# On the share of S replaced by Te needed for a given Debye temperature in PbS (rock salt)

To find the share of S replaced by Te that brings the Debye temperature of PbS (rock salt) to 166 K within 1 K, runs with MACE-MPA-0 in MACE 0.3.16 are made at several settings. Runs could be performed at 0, 25, 50, 75 and 100 % and at no other settings.

At 100 %, the first run yields 163 K.

With the first run placed at the extreme end of the range and its result too low, the search could only move in one direction. 50 % was therefore tried next, giving 175 K.

Next comes 75 %, between 50 % and 100 %, whose results enclose the target. It gives 166 K.

Since this is within the tolerance of the target value, the search was complete after three runs.

In the table that follows, the runs discussed above are given in chronological order.

| share replaced (%) | elastic Debye temperature (K) |
|---|---|
| 100 | 163 |
| 50 | 175 |
| 75 | 166 |